I looked for the pressure at which the density of ZnSiN2 (P3m1) hits 4.83 g/cm³ (tolerance 0.01 g/cm³), using PBE in VASP. Runs are only available at 0, 1.5, 3, 4.5 and 6 GPa.

At 0 GPa the result is 4.68 g/cm³.

The value is too low, and since pressure raises the density, the next run uses 1.5 GPa. It gives 4.72 g/cm³.

Drawing a straight line through the last two results gives about 5.6 GPa. At 6 GPa, the closest setting, the result is 4.84 g/cm³.

That is within the tolerance, so the search stops here.